The task is to find the strain along [100] under uniaxial stress that gives Co4CuRu (C2/m) a density of 9.570 g/cm³. The result may differ from the target by 0.010 g/cm³. Each run uses PBE in VASP. The only settings that can be computed are -2.4, -1.2, 0, +1.2 and +2.4 %.

A first calculation at +2.4 % yields 9.442 g/cm³. The last value was too low. It is known that stretching a crystal usually lowers its density. We therefore try +1.2 %. With this setting the result is 9.505 g/cm³. A straight line through the two latest runs suggests about 0.0 %. The run is made at 0 %, the closest available setting. It gives 9.569 g/cm³. This is within the tolerance of the target. The search stops here.